Here we ask which of 12 crystals that contain indium comes within 0.1 km/s of a transverse speed of sound of 1.9 km/s. Calculations with PET-MAD-S 1.6 in UPET are run for one candidate after another. The following table gives the known mean atomic mass for every candidate.

```json
[
  {"candidate": "AlInBSb3 (Cm)", "mean atomic mass (u)": 86},
  {"candidate": "LuIn2Si (P4/mmm)", "mean atomic mass (u)": 108},
  {"candidate": "AlInS3 (R3c)", "mean atomic mass (u)": 48},
  {"candidate": "GaIn4BN6 (Cm)", "mean atomic mass (u)": 52},
  {"candidate": "AlIn2SbAs2 (I-4m2)", "mean atomic mass (u)": 88},
  {"candidate": "AlGaIn4As6 (Cm)", "mean atomic mass (u)": 84},
  {"candidate": "Y2InN3 (Immm)", "mean atomic mass (u)": 56},
  {"candidate": "Mg4Al3In (R-3m)", "mean atomic mass (u)": 37},
  {"candidate": "InBAsP (P3m1)", "mean atomic mass (u)": 58},
  {"candidate": "Al5InAs6 (Pm)", "mean atomic mass (u)": 58},
  {"candidate": "GaInTeS2 (Imm2)", "mean atomic mass (u)": 75},
  {"candidate": "CaLiInF6 (P-31c)", "mean atomic mass (u)": 31}
]
```

We can use what earlier results tell us about crystals that contain indium. In these, the ones with a higher mean atomic mass mostly have a lower transverse speed of sound, and this steers the search.

The search opens with AlIn2SbAs2, whose calculated transverse speed of sound is 2.3 km/s. That is too high, so next we take a crystal with a higher mean atomic mass: LuIn2Si, whose mean atomic mass is 108 u. It gives 1.9 km/s. This is the crystal that meets the target, found after two runs.